Hf2Ge (I4/mcm): solving for the pressure that yields a given volume per atom

At what pressure does Hf2Ge (I4/mcm) reach a volume per atom of 17.95 Å³, to within 0.06 Å³? To find out, we run PBEsol calculations in Quantum ESPRESSO at several settings. The settings available for a run are 0, 3, 6 and 9 GPa, and nothing in between.

To begin, we calculate at 3 GPa. The result is 18.46 Å³. So far the value is too high, and pressure lowers the volume per atom. That points to 6 GPa as the next setting, and it gives 18.12 Å³. We keep going the same way, now to 9 GPa, since the last step did not reach the target. The result is 17.80 Å³. This search finishes without a setting inside the tolerance. The target of 17.95 Å³ sits between the results of the neighbouring settings 6 GPa and 9 GPa. The better of the two is 9 GPa, giving 17.80 Å³, and a straight line between them meets the target at roughly 7.6 GPa.

The runs described above are collected below in the order they were made.

| pressure (GPa) | volume per atom (Å³) |
|---|---|
| 3 | 18.46 |
| 6 | 18.12 |
| 9 | 17.80 |